Crystals of space group Fd-3m: a search on maximum atomic spin moment

Question: which of 10 crystals of space group Fd-3m has a maximum atomic spin moment of 6.92 μB, within 0.20 μB? We calculate the maximum atomic spin moment one candidate at a time, using PBE+U in VASP.

For each candidate, the volume per atom is known from earlier calculations. The table lists these values.

| candidate | volume per atom (Å³) |
|---|---|
| Gd2Mn2O7 | 11.82 |
| Co2Sb2O7 | 11.93 |
| Eu3Ni2Si | 22.43 |
| V2Ru2O7 | 10.55 |
| Sc2Mn2O7 | 10.38 |
| Mn2Au2OF6 | 14.00 |
| V2Ir2O7 | 10.66 |
| V2Ga2O7 | 10.34 |
| Mn2Ag2OF6 | 13.88 |
| Mn2Cu2OF6 | 12.54 |

In earlier results for crystals of space group Fd-3m, candidates whose volume per atom is larger mostly have a maximum atomic spin moment that is larger. We rely on this when choosing.

The search begins with Co2Sb2O7, which gives 2.77 μB.

The value falls short. Eu3Ni2Si has a larger volume per atom, namely 22.43 Å³. We calculate it and get 6.81 μB.

The result is close enough to the target. So this crystal is the one we wanted.